This search looks for the shear strain between [110] and [001] that brings the band gap of NaTaO3 (cubic perovskite) to 4.735 eV, with a tolerance of 0.007 eV, using PBE0@PBE calculations run in GPAW 26.7.0. The crystal structures used here had been relaxed beforehand with LDA. The calculations are restricted to the following settings: 0, +1.5, +3 and +4.5 %.

A first calculation at 0 % gives a value of 4.806 eV. With the first run at the extreme setting and its value too high, there is no room to move outward. The search proceeds with +1.5 % and obtains 4.784 eV. A straight line through the last two runs reaches the target at about +4.8 %. The nearest available setting is +4.5 %, which gives 4.722 eV. Since the results at +1.5 % and +4.5 % bracket the target, we try +3 %, which lies in between, and obtain 4.758 eV. The target of 4.735 eV lies between the results for +3 % and +4.5 %. These are neighbouring settings, and neither is within the tolerance, so the search stops without a match. Of the two, +4.5 % is closer, at 4.722 eV. Drawing a straight line between the results, the target would be reached at about +4.0 %.